Selecting from crystals that contain indium by effective electron mass

We seek, among 12 crystals that contain indium, one with an effective electron mass of 0.129 mₑ (tolerance 0.030 mₑ). Candidates are calculated one by one with PBEsol in GPAW 26.7.0. Before these calculations, the structures were relaxed with LDA.

For reference, earlier calculations provide the band gap of every candidate:

```
candidate      structure  band gap (eV)
ScAl2InAs4          P3m1          0.552
Y6ScInN8            C2/m          0.434
Y2ScAlGaIn3N8         Cm          1.263
Sc2AlInN4           Pmm2          1.167
ScInN2              P3m1          1.149
AlGa6InAs8         I-42m          0.683
Al3In3As5P          P3m1          0.623
ScInSi2O7             C2          3.775
ScInN2              R-3m          1.846
ScInCu2O4           C2/m          1.231
InBN2               P3m1          0.374
GaInCd3SnO8           Cm          0.336
```

We are guided by earlier results for crystals that contain indium: where the band gap is larger, the effective electron mass is mostly larger as well. First, Y6ScInN8: 0.258 mₑ. Too high. We therefore take GaInCd3SnO8, whose band gap is smaller (0.336 eV), and obtain 0.131 mₑ. That is close enough to the target, so this crystal is the answer.